Among 11 crystals that contain nickel, we seek one whose longitudinal speed of sound is 5.07 km/s, to within 0.07 km/s. Each candidate is calculated in turn with MACE-MPA-0, using MACE.

The mean nearest-neighbour distance of each candidate is known from earlier calculations and is listed in the following table.

| candidate | mean nearest-neighbour distance (Å) |
|---|---|
| CoNiPt (P3m1) | 2.5321 |
| MnFeNi5Pt (P4/mmm) | 2.5179 |
| Ni2PtRu3Si3 (Amm2) | 2.3342 |
| Al3NiCuRu (Amm2) | 2.4842 |
| MnNi6Pt (Pmm2) | 2.5277 |
| CsLaNi4As4 (C2/m) | 2.5314 |
| Mn2GaCdNi4 (R-3m) | 2.4877 |
| Al5Ni2CuPtIr (Cm) | 2.4802 |
| CoNiPd2Si4 (Pm) | 2.3349 |
| In2CoNi (P4/mmm) | 2.7169 |
| Mn2NiPdSb2 (R3m) | 2.5809 |

Earlier results for crystals that contain nickel show that those with a larger mean nearest-neighbour distance mostly have a lower longitudinal speed of sound. This guides the choice of the next candidate.

1. We begin with CoNiPd2Si4, for which the calculation gives 6.02 km/s.
2. The value lies above the target, which points to a crystal with a larger mean nearest-neighbour distance. For Al5Ni2CuPtIr, with 2.4802 Å, the result is 5.28 km/s.
3. From a linear estimate based on the last two results, the target should lie at a mean nearest-neighbour distance of about 2.5214 Å. The nearest candidate left is MnFeNi5Pt (2.5179 Å), which gives 5.63 km/s.
4. The result for MnFeNi5Pt does not follow the expected tendency, moving away from the target. We conclude that the mean nearest-neighbour distance is not all that counts and carry on. As the result is too high, we proceed to Mn2NiPdSb2, whose mean nearest-neighbour distance of 2.5809 Å is larger. The calculation gives 4.36 km/s.
5. A linear estimate from the last two results places the target near a mean nearest-neighbour distance of 2.5457 Å. The closest remaining candidate is CoNiPt, with 2.5321 Å. It yields 5.11 km/s.

The value is within the tolerance of the target, and this crystal is the one sought.